**Finding the biaxial strain in the (010) plane at which MgSiO3 (P2_1/c) has a desired mean nearest-neighbour distance**

This study addressed the biaxial strain in the (010) plane required for a mean nearest-neighbour distance of 1.7145 Å in MgSiO3 (P2_1/c), within 0.0006 Å. The mean nearest-neighbour distance was calculated with SevenNet-l3i5 using SevenNet 0.13.0. Only the settings -1.6, -0.8, 0, +0.8 and +1.6 % were available for the calculations.

The first run, at 0 %, gave 1.7092 Å. The value obtained so far was too low. Since stretching a crystal usually moves its atoms apart, the search moved to +1.6 %, which gave 1.7145 Å. The result was accordingly accepted as matching the target of 1.7145 Å, and the search was stopped.